The question is at which biaxial strain in the (001) plane the density of PdPt4 (C2/m) comes to 19.653 g/cm³, within 0.010 g/cm³. It was answered by calculations with EAM using LAMMPS 22 Jul 2025. The settings available for the runs are limited to -1, -0.5, 0, +0.5 and +1 %.

At −0.5 %, the first calculation yielded 19.781 g/cm³. The result up to this point was too high. This, together with the fact that stretching a crystal usually lowers its density, led to +0.5 % being calculated next, and 19.657 g/cm³ was obtained. This result is within the tolerance, so the search was concluded.